# Locating a crystal of specified density among crystals that contain selenium

Candidates are drawn from 12 crystals that contain selenium, and for each in turn the density is calculated with PBE in SIESTA. The aim is a value of 5.532 g/cm³, within 0.100 g/cm³.

The following table gives the known mean atomic mass of every candidate.

| candidate | structure | mean atomic mass (u) |
|---|---|---|
| FeCo8Se3S5 | I4mm | 54.4 |
| ZrHf2SiSe8 | Cm | 92.3 |
| SrLi4Se2Br2 | P4/mmm | 48.1 |
| Mn4Te2SeS | R3m | 73.2 |
| Mg2Hg4Te3Se3 | P3m1 | 122.6 |
| Zn4SnTe4Se | P4mm | 97.0 |
| HgCdSe2 | P3m1 | 117.7 |
| HgPd2Se3 | P-3m1 | 108.4 |
| MgSnSe2 | R-3m | 75.2 |
| Cd6SeS5 | P3m1 | 76.1 |
| Ca2SeSO6 | Pmn2_1 | 28.7 |
| Mg2SeS | P4/nmm | 39.9 |

Among crystals that contain selenium, a higher mean atomic mass has mostly gone with a higher density in earlier results, and the choice is guided by this.

1. The search begins with Mg2Hg4Te3Se3, which gives 6.195 g/cm³.
2. The value lies above the target, so HgPd2Se3, whose mean atomic mass of 108.4 u is lower, is calculated next, giving 8.378 g/cm³.
3. The value for HgPd2Se3 departs from the target rather than approaching it, so the mean atomic mass is only a partial guide. With the result above the target, SrLi4Se2Br2 follows, having a mean atomic mass of 48.1 u, which is lower. Its result is 3.030 g/cm³.
4. A linear estimate from the last two results places the target near a mean atomic mass of 76.3 u. The closest remaining candidate is Cd6SeS5, at 76.1 u, which yields 4.714 g/cm³.
5. The straight line through the two most recent results meets the target at a mean atomic mass of about 89.7 u. Nearest of the rest is ZrHf2SiSe8, at 92.3 u, with a result of 5.539 g/cm³.

As the value meets the target of 5.532 g/cm³ within the tolerance, the search ends with this crystal.